For GeO2 (rutile), the biaxial strain in the (001) plane giving a band gap of 4.394 eV, within 0.008 eV, is located through PBE0 calculations in VASP. Structural relaxation was done separately, with PBEsol, before these runs. The available settings are limited to -0.5, 0, +0.5 and +1 %. No other values can be run.

The search begins at 0 %, with a result of 4.336 eV. This is too low, and one run does not show which direction raises it. A second run at -0.5 % gives 4.394 eV. That meets the target within the tolerance. The search stops here after two runs.